The question is which strain along [010] under uniaxial stress gives Zr2HfVN4 (Pmm2) a density of 8.507 g/cm³, within 0.010 g/cm³. It was answered by calculations with PET-OMat-S in UPET. Calculations are available only at the following settings: -2.4, -1.2, 0, +1.2 and +2.4 %.

At 0 %, the starting point, the result is 8.561 g/cm³. The value so far is too high. Since stretching a crystal usually lowers its density, the next setting to try is +2.4 %, which gives 8.438 g/cm³. From the last two runs, a linear estimate places the target at about +1.1 %. At +1.2 %, the closest available setting, the result is 8.501 g/cm³. The search is finished: the result lies within the tolerance, reached in three runs.